Finding the thickness of a film with (10-10) faces that gives GaAs (wurtzite) a chosen minimum direct gap

The question is which thickness of a film with (10-10) faces brings the minimum direct gap of GaAs (wurtzite) to 1.028 eV, within 0.050 eV. Calculations with revPBE+D3(BJ) in Quantum ESPRESSO answer it. The structures were relaxed beforehand with LDA. The set of possible settings is limited to 3.4, 6.9, 10.3 and 13.7 Å.

The search starts at 6.9 Å. The result is 1.257 eV. The value is too high, and one run gives no direction. So the next run is at 13.7 Å. It gives 1.018 eV. The result lies within the tolerance. No further runs are needed.